Calculations with PET-OMAD-S, performed with UPET 0.3.1, are used to establish at which biaxial strain in the (010) plane the mean nearest-neighbour distance of Zr2TiNiSi4 (Pm) comes to 2.434 Å within 0.001 Å. The settings open to calculation are restricted to -3, -2, -1 and 0 %.

The first run, at −3 %, gives 2.417 Å. The value obtained so far is too low. Since stretching a crystal usually moves its atoms apart, the next run is made at −2 %, which gives 2.424 Å. If the last two runs are joined by a straight line, the target is reached at about −0.6 %. The nearest setting that can be used is −1 %, where the value is 2.434 Å. The deviation from the target of 2.434 Å is within the tolerance, so the search stops here, after three runs in all.